We look for the pressure at which WSi2 (I4/mmm) has a lattice parameter a of 3.175 Å. A deviation of up to 0.003 Å is accepted. The calculations use PBE in CP2K 2026.2. We can run calculations at the following settings only: 0, 5, 10 and 15 GPa.

The search starts at 0 GPa. The result is 3.224 Å. At this point the value is too high. The relevant fact is that pressure usually shortens the lattice parameters. This points to 10 GPa as the next setting. The run gives 3.177 Å. This value is close enough to 3.175 Å. The search ends after two runs.